The search covered 11 films that contain phosphorus, and the aim was an electron affinity of 4.345 eV, within 0.040 eV. The electron affinity was obtained for each candidate in turn with PBE+D3(BJ) in CP2K 2026.2. The atomic positions and cells had been relaxed with PBEsol before the present calculations were made.

Values of the band gap, known for each candidate from earlier work, are given in the table below.

| candidate | crystal structure | film | band gap (eV) |
|---|---|---|---|
| GaInSbP(11-20) | R3m | 4.2 Å | 1.519 |
| ZnSiP2(11-20) | P3m1 | 3.7 Å | 1.577 |
| Al2InP3(010) | Imm2 | 17.8 Å | 1.031 |
| AlGa2P3(100) | I-4m2 | 7.7 Å | 1.260 |
| In2PN(11-20) | P3m1 | 7.6 Å | 0.688 |
| Al3P2N(11-20) | P3m1 | 3.6 Å | 1.778 |
| Ga2InAs2P(11-20) | P3m1 | 6.1 Å | 0.394 |
| In5As2P3(100) | I-4m2 | 8.4 Å | 1.110 |
| GaP(110) | zinc blende | 13.5 Å | 0.936 |
| GaInP2(110) | Pmn2_1 | 7.1 Å | 1.006 |
| AlGaInP3(010) | Imm2 | 5.9 Å | 0.407 |

Earlier results for films that contain phosphorus had shown that those with a larger band gap mostly had a smaller electron affinity, and this guided the choice.

For AlGaInP3(010), the first candidate, the electron affinity was 4.923 eV. Too high a value led to GaInP2(110), whose band gap of 1.006 eV was larger. The calculation gave 3.376 eV. A linear estimate from the last two results placed the target near a band gap of 0.631 eV. The closest remaining candidate was In2PN(11-20), with 0.688 eV, which gave 4.555 eV. Since the result was too high, the search moved to GaP(110), a crystal with a larger band gap of 0.936 eV. Its value was 4.367 eV. This crystal was therefore the one sought, and the search ended after four runs.